Which of 11 crystals of space group R-3m that contain rhodium has a formation energy of −0.6101 eV/atom, within 0.0400 eV/atom? Candidates were calculated one after another with PBE in CP2K. For every candidate, the mean atomic mass is available beforehand, as listed below.

```
candidate   mean atomic mass (u)
Li2ScTaRh4                  81.4
LiRhO2                      35.5
Li2ScVRh4                   65.2
RhAgO2                      60.7
Zr2Rh3Mo                    97.9
Li2ScTiRh4                  64.8
Rh3Pb2Se2                  125.9
NaRhO2                      39.5
Al4CoRh                     45.0
RhRu                       102.0
Li2ScNbRh4                  70.4
```

Guided by earlier results for crystals of space group R-3m that contain rhodium, candidates were chosen on the basis that a higher mean atomic mass mostly goes with a higher formation energy among them. We began with LiRhO2, whose formation energy comes out as −1.2204 eV/atom. Being too low, the value calls for a higher mean atomic mass. For Li2ScTaRh4, with 81.4 u, the result is −0.5980 eV/atom. Accordingly, this is the crystal being sought, found after two runs.